# The strain along [1-100] under uniaxial stress at which Si (P6_3/mmc) reaches a target uniaxial stress

At which strain along [1-100] under uniaxial stress does the uniaxial stress of Si (P6_3/mmc) come to 1.5 GPa, within 0.2 GPa? We determine this with PBEsol in Quantum ESPRESSO 7.5. Calculations are possible at -1, -0.5, +0.5 and +1 % and at no intermediate or further settings.

At +0.5 %, the first run yields 0.8 GPa. The current result is too low. It is known that more stretching needs more tensile stress. The search accordingly steps to +1 %, where the value becomes 1.6 GPa. This lies within the tolerance of the target, so the search ends. Between the runs, the value of exactly 1.5 GPa corresponds to about +0.938 %.